Here the candidates are 13 crystals that contain gallium, and the target is a band gap of 0.960 eV within 0.100 eV. We compute it with PBEsol+D3 in GPAW for one crystal at a time. The structures used here were not relaxed with the same method: they had been relaxed with PBE beforehand. For each candidate we already have the mean atomic mass, which is shown here.

```json
[
  {"candidate": "Ga2CdSe4", "structure": "I-4", "mean atomic mass (u)": 81.11},
  {"candidate": "GaCuBTe4", "structure": "I-4", "mean atomic mass (u)": 93.50},
  {"candidate": "GaAlAs2", "structure": "P3m1", "mean atomic mass (u)": 61.64},
  {"candidate": "AlGaO3", "structure": "R32", "mean atomic mass (u)": 28.94},
  {"candidate": "AlGaInN3", "structure": "Cm", "mean atomic mass (u)": 42.26},
  {"candidate": "AlGaSbAs", "structure": "I2_12_12_1", "mean atomic mass (u)": 73.35},
  {"candidate": "Ga3Sb2P", "structure": "I-4m2", "mean atomic mass (u)": 80.61},
  {"candidate": "Ga2In2SbAs2P", "structure": "C2", "mean atomic mass (u)": 83.96},
  {"candidate": "GaAlN2", "structure": "Pmn2_1", "mean atomic mass (u)": 31.18},
  {"candidate": "AlGa2As2P", "structure": "Imm2", "mean atomic mass (u)": 57.87},
  {"candidate": "Zn2Al2GaInO8", "structure": "Pm", "mean atomic mass (u)": 35.52},
  {"candidate": "GaIn2As3", "structure": "P3m1", "mean atomic mass (u)": 87.35},
  {"candidate": "GaBiO4", "structure": "P3_121", "mean atomic mass (u)": 57.12}
]
```

Earlier results for crystals that contain gallium show that those with a higher mean atomic mass mostly have a smaller band gap. We use this to decide which candidate to try next.

1. We start with GaIn2As3 and obtain 0.000 eV.
2. The result is below target, so AlGaSbAs, with a lower mean atomic mass of 73.35 u, is next. It gives 0.518 eV.
3. The linear estimate through the last two points is a mean atomic mass of about 61.40 u. We calculate GaAlAs2, whose mean atomic mass of 61.64 u is closest, and get 0.648 eV.
4. Fitting a straight line to the last two results points to a mean atomic mass of about 33.54 u. The nearest candidate left is Zn2Al2GaInO8 with 35.52 u, and we find 1.681 eV.
5. Drawing a straight line through the last two results, we expect the target at a mean atomic mass of roughly 53.75 u. We take GaBiO4 (57.12 u) and obtain 0.993 eV.

The calculation for GaBiO4 gives 0.993 eV, which meets the target of 0.960 eV, after five runs.